The aim here is to find the pressure at which CsNaS (P4/nmm) has a density of 3.688 g/cm³, to within 0.010 g/cm³. The runs were done with PET-MAD-S 1.6 in UPET. Bear in mind that we can only look at 0, 0.5, 1 and 1.5 GPa, since those are the settings for which runs can be done here.

The first run, at 0 GPa, gives 3.479 g/cm³.

The value so far is too low. Since pressure raises the density, the next setting to try is 0.5 GPa, which gives 3.553 g/cm³.

A straight-line estimate through the last two runs lands at about 1.41 GPa. Since 1.5 GPa is the nearest available setting, that was run next, giving 3.684 g/cm³.

That meets the target within the tolerance, which ends the search after three runs.

All runs mentioned so far are collected in the following table, in the order they were carried out.

| pressure (GPa) | density (g/cm³) |
|---|---|
| 0 | 3.479 |
| 0.5 | 3.553 |
| 1.5 | 3.684 |